At which biaxial strain in the (010) plane does the volume per atom of W3MoSe8 (Pmm2) come to 18.566 Å³, to within 0.050 Å³? This is answered here by GFN1-xTB calculations using tblite. Runs are limited to the following settings: -1.5, -0.75, 0, +0.75 and +1.5 %.

The first run, at 0 %, gives 19.044 Å³. So far the value is too high. It is known that stretching a crystal usually gives it more volume, and the search is therefore moved to -1.5 %, where 18.557 Å³ results.

The target of 18.566 Å³ is thus reached within the tolerance, and the search ends here. From interpolation between the runs, about -1.472 % is estimated for exactly 18.566 Å³.